The task is to find the thickness of a film with (100) faces that gives Mg2AlAgS4 (I-42m) an ionisation energy of 6.10 eV. The result may differ from the target by 0.01 eV. Each run uses PBEsol in the unnamed plane-wave code. The available settings are limited to 5.7, 8.5, 11.3 and 14.2 Å.

A first calculation at 14.2 Å yields 6.30 eV. With the starting setting at the edge of what is available and its result above the target, the search can only proceed in one direction. It moves to 11.3 Å, where the calculation returns 6.29 eV.

The last step helped but did not go far enough. The next run, at 5.7 Å, goes further. It gives 6.10 eV. That meets the target of 6.10 eV. No further runs are needed.